**Tuning the mean nearest-neighbour distance of TaWMoP3 (Amm2) by strain along [100] under uniaxial stress**

At which strain along [100] under uniaxial stress does the mean nearest-neighbour distance of TaWMoP3 (Amm2) reach 2.459 Å, within 0.001 Å? Calculations with PBEsol in the unnamed plane-wave code answer this. No settings other than -1.2, 0, +1.2 and +2.4 % are available for runs.

Starting at +2.4 % gives 2.473 Å. The current value is too high. It is known that stretching a crystal usually moves its atoms apart. The next setting is therefore +1.2 %, giving 2.466 Å.

By a straight line through the last two runs, the target lies near 0.0 %. At 0 %, the nearest available setting, the result is 2.459 Å. This meets the target within the tolerance. The search ends after three runs.